### Hunting for a particular ionisation energy among films with (11-20) faces that contain sulfur

Calculations with r2SCAN in VASP 6.6.1, made one candidate at a time, are used to find which of 8 films with (11-20) faces that contain sulfur reaches an ionisation energy of 5.00 eV, within 0.05 eV. Before any of these values were calculated, the structures were relaxed using PBEsol. Here are the candidates alongside their band gap, as found in earlier calculations.

| candidate | crystal structure | film | band gap (eV) |
|---|---|---|---|
| GeSnTeS(11-20) | R3m | 6.2 Å | 0.458 |
| MgZnSeS(11-20) | R3m | 8.0 Å | 3.033 |
| CdHgSeS(11-20) | R3m | 8.5 Å | 1.350 |
| Mg3Te2S(11-20) | P3m1 | 10.9 Å | 2.836 |
| HgGeS(11-20) | – | 9 Å, Ge at the surface | 0.722 |
| CdS(11-20) | wurtzite | 10.3 Å | 2.221 |
| ZnCd2Te2S(11-20) | P3m1 | 8.6 Å | 1.939 |
| MgCd3Te2S2(11-20) | R3m | 10.8 Å | 1.747 |

For films with (11-20) faces that contain sulfur, past results indicate that the band gap and the ionisation energy tend to rise together. A larger band gap therefore points to a higher ionisation energy, which informs the next choice.

The first candidate is Mg3Te2S(11-20), with an ionisation energy of 5.95 eV. That is too high, so the next candidate should have a smaller band gap: CdHgSeS(11-20), with 1.350 eV. It gives 5.85 eV. The last result is too high. Going to a smaller band gap means GeSnTeS(11-20), with 0.458 eV, and its result is 4.55 eV. From the last two results, the linear estimate is a band gap of about 0.767 eV. HgGeS(11-20) comes nearest among those not yet tried, with 0.722 eV, and gives 5.02 eV. This crystal is the one the search set out to find.